This entry searches 12 crystals that contain arsenic for a minimum direct gap of 6.02 eV. A deviation of 0.10 eV is accepted. Each candidate is calculated in turn with r2SCAN+D3(BJ) in GPAW. Relaxation of the structures was done separately, with r2SCAN. The candidates and their known mean atomic masses are listed below.

| candidate | structure | mean atomic mass (u) |
|---|---|---|
| Al2BAsP2 | I-4m2 | 34 |
| CsCdAs3O6 | R3 | 51 |
| Sn2AsP | R3m | 86 |
| Al2InSb2As | Cm | 81 |
| Al6SbAs3P2 | P3m1 | 48 |
| BAsO4 | I-4 | 25 |
| Ga6AsP5 | Cm | 54 |
| AlAs | P4_2/mnm | 51 |
| CsZnAs3O6 | R3 | 47 |
| In5As3P2 | Imm2 | 86 |
| In2AsP | R3m | 84 |
| B5As2P3 | C2 | 30 |

Earlier results for crystals that contain arsenic show a trend. Those with a higher mean atomic mass mostly have a smaller minimum direct gap. This guides the choice of candidate.

Candidate one is Ga6AsP5. The calculated value is 1.87 eV.

A result that is too low calls for a lower mean atomic mass. The candidate BAsO4 has 25 u. It yields 5.95 eV.

This crystal is the one that was looked for.